Using vdW-DF3-opt2 in Quantum ESPRESSO, we calculate the density of 9 crystals that contain oxygen one at a time until one reaches 6.728 g/cm³, within 0.200 g/cm³.

For every candidate, the mean atomic mass is known in advance and is given in the following table.

\begin{tabular}{lr}
\hline
candidate & mean atomic mass (u) \\
\hline
Cu2O (Fd-3m) & 47.70 \\
Co2CuPtO4 (P2/c) & 55.06 \\
CaCu2O2 (I4\_1/amd) & 39.83 \\
Ga2O3 (R-3c) & 37.49 \\
GaInO3 (P6\_3/mmc) & 46.51 \\
ZnCd3O4 (Pm-3m) & 58.33 \\
KAs4BrO6 (P6/mmm) & 42.89 \\
AgNbO3 (P4mm) & 49.75 \\
CoCuO2 (R-3m) & 38.62 \\
\hline
\end{tabular}

The choice of candidates is guided by earlier results for crystals that contain oxygen, in which a higher mean atomic mass usually came with a higher density. For KAs4BrO6, the first candidate, the calculated density is 3.936 g/cm³. This is too low, so a crystal with a higher mean atomic mass is chosen next: Co2CuPtO4, with a mean atomic mass of 55.06 u. It gives 9.078 g/cm³. Drawing a straight line through the two most recent results, the target corresponds to a mean atomic mass of roughly 49.50 u. Of the candidates left, AgNbO3 (49.75 u) is nearest, and its result is 6.563 g/cm³. Since this result falls within the tolerance, this is the crystal that was sought, found after three runs.